Searching crystals that contain nitrogen for a target mean nearest-neighbour distance

We search 12 crystals that contain nitrogen for a mean nearest-neighbour distance of 2.173 Å within 0.020 Å, computing one candidate at a time with r2SCAN in VASP.

You start from the known mean atomic masses of the candidates, listed below.

```
candidate    structure  mean atomic mass (u)
MnNF            Pmn2_1                  29.3
W2Mo5N7          P-6m2                  67.5
Ti2CN               Cm                  30.4
Y2Sc2AlInN6         Cm                  41.1
B7Sb2N5          I-4m2                  27.8
Sc4GaN5           I4/m                  32.0
La2In2N3F3          Pm                  60.6
CaHfN2          P4/nmm                  61.6
GaInB2N4            Pm                  32.8
YIn4N5            C2/m                  61.8
Sc2AlInN4           Cm                  36.0
ZrHfNbN3          I4mm                  67.4
```

We pick candidates with a simple rule that holds for crystals that contain nitrogen: a higher mean atomic mass usually comes with a larger mean nearest-neighbour distance.

You start with B7Sb2N5, which gives 1.725 Å.

Since the value falls short of the target, YIn4N5 comes next, with a higher mean atomic mass of 61.8 u. It gives 2.306 Å.

The result lies above the target. You move to a lower mean atomic mass and pick La2In2N3F3 (60.6 u), which yields 2.220 Å.

Since the value exceeds the target, Y2Sc2AlInN6 comes next, with a lower mean atomic mass of 41.1 u. It gives 2.228 Å.

Contrary to the rule, Y2Sc2AlInN6 moves away from the target. So the mean atomic mass is only part of the picture, and the search goes on. Since the value exceeds the target, GaInB2N4 comes next, with a lower mean atomic mass of 32.8 u. It gives 1.620 Å.

From a linear estimate, the target sits at a mean atomic mass of about 40.3 u. Sc2AlInN4, with 36.0 u, is the nearest candidate left and gives 2.162 Å.

The value is close enough to 2.173 Å, so this crystal is the answer.